**Searching crystals that contain calcium for a chosen formation energy**

Here the question is which of 14 crystals that contain calcium reaches a formation energy of -0.5315 eV/atom, within 0.0900 eV/atom. The candidates are calculated with r2SCAN in the unnamed plane-wave code, one at a time.

The following table shows the mean nearest-neighbour distance of the candidates, as found in earlier calculations.

```
candidate             mean nearest-neighbour distance (Å)
CaLiMg3B3N6 (R-3m)                                   1.68
Ca2AgAuSb4 (P-4m2)                                   3.02
Ca3GeAs (Pm-3m)                                      2.96
Ca2LiRuO6 (I4/m)                                     1.99
Sr2CaMgCu4Sb4 (C2/m)                                 2.78
Ca4LiB3N6 (Im-3m)                                    1.74
CaSn3Se3S (Pm-3m)                                    2.98
CaHgBiF (P4/nmm)                                     2.73
Ca2SiGeO6 (Fm-3m)                                    1.95
CaGeSnPb5O2 (Amm2)                                   2.54
CaCu2Sn2 (I4/mmm)                                    2.74
CaMgGaAgSe4 (I-4)                                    2.53
Ca2ZrHfO6 (Fm-3m)                                    2.21
BaCaSO (Cmcm)                                        2.52
```

Among crystals that contain calcium, earlier results show a general pattern: where the mean nearest-neighbour distance is larger, the formation energy is mostly higher as well. This helps guide the search.

1. The search starts with Sr2CaMgCu4Sb4, which gives -0.6566 eV/atom.
2. As the value falls short of the target, a crystal with a larger mean nearest-neighbour distance is chosen next. This is CaSn3Se3S, at 2.98 Å, and the result is -0.8855 eV/atom.
3. With CaSn3Se3S, the value moved away from the target rather than towards it. The mean nearest-neighbour distance alone does not decide the outcome, so the search goes on. As the value falls short of the target, a crystal with a larger mean nearest-neighbour distance is chosen next. This is Ca2AgAuSb4, at 3.02 Å, and the result is -0.5523 eV/atom.

With this result the search ends: this crystal is the one that was looked for.